Searching crystals of three elements for a target volume per atom

We search 15 crystals of three elements for a volume per atom of 10.910 Å³, with a tolerance of 0.700 Å³, calculating one candidate at a time with SevenNet-0 in SevenNet.

Each candidate is listed below together with its mean atomic mass, which is known in advance.

```
candidate  structure  mean atomic mass (u)
ScTiN2        P4/mmm                 30.21
Sr2Pt3O8        R-3m                 68.34
LiGaSe2        I-42d                 58.65
Tl6BiSb5       P-4m2                170.34
Zn3Hg2Se5       Imm2                 99.22
FeNiB2        Pmc2_1                 34.04
Na6BiP         P-6m2                 47.24
Si3Ge4Sn       I-42m                 61.69
TiRuO4          Cmmm                 35.49
Mn2AlCo        F-43m                 48.95
NbSi2C3         P3m1                 30.85
Ga3SbAs2       I-4m2                 80.13
MnCdSe2        I-42d                 81.32
K2Sn2O3         R-3m                 51.94
TiCu2Ag        F-43m                 70.71
```

Earlier results for crystals of three elements show that those with a higher mean atomic mass mostly have a larger volume per atom, and we use this to guide the choice. We start with Sr2Pt3O8. Its volume per atom is calculated to be 14.677 Å³. Too high. A lower mean atomic mass should help, so K2Sn2O3 is next, with a mean atomic mass of 51.94 u. It gives 22.551 Å³. Against expectation, the result for K2Sn2O3 is further from the target. This shows that the mean atomic mass alone does not determine the outcome. We continue the search. Since the value is too high, we try ScTiN2, whose mean atomic mass is lower at 30.21 u. The result is 10.455 Å³. That is within the tolerance, so the search ends here after three runs.